For AlCo (CsCl type), which pressure gives a Fermi velocity of 2.882 ×10⁵ m/s within 0.006 ×10⁵ m/s? Calculations with PW91 in FLEUR decide. The crystal structures were relaxed beforehand with PBE. Restriction: the setting is limited to 0, 1.5, 3 and 6 GPa.

First run, at 0 GPa: 2.823 ×10⁵ m/s.

Since the first run already sat at an end of the range and came out too low, every remaining candidate lies on one side of it. Next: 3 GPa. Result: 2.879 ×10⁵ m/s.

This is within the tolerance, and the search ends.